At which pressure does the band gap of Y2GaInO6 (R3) reach 3.04 eV, within 0.01 eV? Calculations with WC in SIESTA answer this. The crystal structures come from an earlier relaxation with r2SCAN. Calculations are available only at 0, 4, 8, 12 and 16 GPa.

The first run, at 0 GPa, gives 2.74 eV.

Too low at the end of the range: the first run leaves only one side to search. Running 4 GPa next gives 2.85 eV.

The last two runs, joined by a straight line, point to about 10.9 GPa. At 12 GPa, the nearest available setting, the value is 3.00 eV.

A straight line through the last two runs reaches the target at about 14.1 GPa. The nearest available setting, 16 GPa, gives 3.04 eV.

This is within the tolerance, so the search ends after four runs.